On the biaxial strain in the (0001) plane at which Al3Ga5Se8 (P3m1) attains a set band gap

Target: a band gap of 1.548 eV for Al3Ga5Se8 (P3m1), within 0.020 eV, reached by adjusting the biaxial strain in the (0001) plane. Each run is an HSE06@PBE calculation in GPAW. The geometries used here come from an earlier relaxation with r2SCAN+D3(BJ). Runs are restricted to the settings -2, -1, 0, +1 and +2 %.

The search begins at 0 %, which gives 1.724 eV. The value is too high, and the direction to go is not yet clear. A second run at -2 % gives 1.895 eV. A straight line through the two latest results meets the target at about +2.1 %. The setting +2 % is taken as nearest and gives 1.561 eV. This is close enough to the target. The search was completed in three runs.